Using r2SCAN in VASP, we calculate the ionisation energy of candidates from a set of 9 films that contain selenium, one at a time, until one lies within 0.050 eV of 5.904 eV. Here are the mean nearest-neighbour distances of the candidates, all from earlier calculations.

| candidate | crystal structure | film | mean nearest-neighbour distance (Å) |
|---|---|---|---|
| MgCdSeS(11-20) | P3m1 | 12.5 Å | 2.48 |
| InAgSe2(110) | I-42d | 8.6 Å | 2.56 |
| CsYHgSe3(110) | Cmcm | 12.2 Å | 2.82 |
| Zn3Se2S(100) | Cmc2_1 | 17.6 Å | 2.36 |
| Pb2SeS(11-20) | R-3m | 8.6 Å | 2.77 |
| CdPbTeSe(11-20) | R3m | 6.4 Å | 2.76 |
| ZnCd4Te4Se(11-20) | R3m | 6.7 Å | 2.68 |
| Cd2SeS(11-20) | R-3m | 7.8 Å | 2.59 |
| Sn2Pb3Se4S(11-20) | R3m | 6.4 Å | 2.69 |

For films that contain selenium, earlier results suggest that the mean nearest-neighbour distance and the ionisation energy move in opposite directions: a larger mean nearest-neighbour distance mostly means a lower ionisation energy. The choice of candidate follows this rule.

The search begins with CdPbTeSe(11-20). Its ionisation energy is 5.168 eV.

The value is below the target, so we go to a smaller mean nearest-neighbour distance. InAgSe2(110), with 2.56 Å, gives 5.888 eV.

This crystal meets the target of 5.904 eV within the tolerance, so we stop after two runs.